We look for a surface energy of 0.747 J/m², within 0.030 J/m², among 10 films with (110) faces that contain sulfur. Each candidate is calculated separately. The method is PET-MAD-S 1.6+D3(BJ), the program UPET. The table shows the mean nearest-neighbour distance for each candidate. These values come from earlier calculations.

```
candidate      crystal structure    film  mean nearest-neighbour distance (Å)
AlCuS2(110)                I-42d   9.4 Å                                2.220
BeS(110)             zinc blende  15.5 Å                                2.070
GaCuS2(110)                I-42d   7.6 Å                                2.227
BaTiS4(110)                 C2/c  12.7 Å                                2.313
CdS(110)             zinc blende   4.2 Å                                2.454
Ba2MgSO6(110)              Fm-3m   8.2 Å                                1.931
CuInS2(110)                I-42d   5.9 Å                                2.280
Ba2S3(110)                I4_1md   4.3 Å                                2.619
LaSO(110)                   Cmce   8.1 Å                                2.195
AgGaS2(110)                I-42d   6.1 Å                                2.279
```

Among films with (110) faces that contain sulfur, a larger mean nearest-neighbour distance mostly goes with a lower surface energy. Earlier results show this. It guides our choice. We start with LaSO(110). The result is 1.164 J/m². The value is above the target. Next comes CdS(110), whose mean nearest-neighbour distance is larger at 2.454 Å. The result is 0.496 J/m². A linear estimate through the two most recent results gives a mean nearest-neighbour distance of about 2.357 Å. Of the candidates still available, BaTiS4(110) lies nearest at 2.313 Å, and its result is 0.402 J/m². This goes against our guide. The result for BaTiS4(110) is further from the target. Clearly the mean nearest-neighbour distance does not decide everything. The search goes on. With the result too low, the search moves to AlCuS2(110), whose mean nearest-neighbour distance is 2.220 Å, a smaller value. It yields 0.783 J/m². Linear estimate puts the mean nearest-neighbour distance at about 2.229 Å, so GaCuS2(110) (2.227 Å) is next. It gives 0.728 J/m². We have found a match. GaCuS2(110) gives 0.728 J/m².